Among 9 crystals of space group R3c, we look for a minimum direct gap of 5.81 eV within 0.10 eV, calculating one candidate after another with HSEsol in VASP 6.6.1. The crystal structures had been relaxed with PBEsol before these calculations.

We start from the mean atomic mass of each candidate, already available and shown below.

| candidate | mean atomic mass (u) |
|---|---|
| BiFeO3 | 62.56 |
| AlGaO3 | 28.94 |
| ScAlO3 | 23.99 |
| LuGaO3 | 58.54 |
| NaNbO3 | 32.78 |
| GaInO3 | 46.51 |
| ScInO3 | 41.55 |
| ScGaO3 | 32.54 |
| AlBiO3 | 56.79 |

Among crystals of space group R3c, a higher mean atomic mass has mostly gone with a smaller minimum direct gap in earlier results, and the search uses this as a guide.

The calculation for LuGaO3, the first candidate, yields a minimum direct gap of 5.27 eV. The value is short of the target, so we pick AlBiO3, whose mean atomic mass is lower at 56.79 u. The calculation gives 4.20 eV. AlBiO3 did not follow the expected trend: its result lies further from the target. Other factors besides the mean atomic mass matter, and the search continues. Since the value is below the target, we turn to ScInO3, with a lower mean atomic mass of 41.55 u. It returns 4.32 eV. This is too low, so the next candidate has a lower mean atomic mass: AlGaO3, with 28.94 u. It gives 5.78 eV. This crystal falls within the tolerance and is therefore the match. The search took four runs.